Goal of this workflow: a mean nearest-neighbour distance of 3.06 Å (within 0.02 Å) for BiSbTe3 (R3m), reached by adjusting the share of Te replaced by S. Each run is a PBE+D3(BJ) calculation in VASP 6.6.1. Only the following settings are available for runs: 0, 33.3, 50, 83.3 and 100 %.

To begin, we calculate at 100 %. The result is 2.73 Å. With the first run at the end of the range already too low, every remaining candidate lies on one side. The workflow picks 50 % and obtains 2.81 Å.

The last step went the right way but not far enough, so we go further, to 33.3 %. It gives 2.92 Å. A linear estimate from the last two runs suggests 12 %. The nearest setting on offer is 0 %, and it gives 3.06 Å. This meets the target within the tolerance. The search took four runs in total.